Candidates from a set of 12 crystals of space group P-43m are calculated in turn, with r2SCAN in the unnamed code, until one has a Young's modulus within 9 GPa of 197 GPa.

The table lists the mean nearest-neighbour distance of each candidate, taken from earlier calculations.

| candidate | mean nearest-neighbour distance (Å) |
|---|---|
| Ga4PN3 | 2.0335 |
| Al4PN3 | 1.9916 |
| Ge5C3 | 2.0841 |
| SiGe7 | 2.4282 |
| Li3VS4 | 2.2646 |
| In4PN3 | 2.2390 |
| Sc4Pd3PtSb4 | 2.7411 |
| Cu4BrCl3 | 2.3359 |
| Sc4PdPt3Sb4 | 2.7437 |
| ZnBe3Se4 | 2.2764 |
| Si7C | 2.1307 |
| B4PN3 | 1.6651 |

The choice is guided by earlier results for crystals of space group P-43m. In these, a larger mean nearest-neighbour distance mostly accompanies a lower Young's modulus.

Al4PN3 is calculated first and gives a Young's modulus of 241 GPa. Since the value is too high, the search moves to a larger mean nearest-neighbour distance. Ge5C3, with 2.0841 Å, gives 258 GPa. The result for Ge5C3 moved away from the target, against the rule of thumb. The mean nearest-neighbour distance is evidently not all that counts. The search continues. A value above the target calls for a larger mean nearest-neighbour distance. The choice is In4PN3, whose mean nearest-neighbour distance is 2.2390 Å, and its result is 119 GPa. The last two results, taken on a straight line, point to a mean nearest-neighbour distance near 2.1521 Å. The next candidate is therefore Si7C, at 2.1307 Å, which gives 198 GPa. The target was 197 GPa. This crystal meets it within the tolerance, so the search stops here.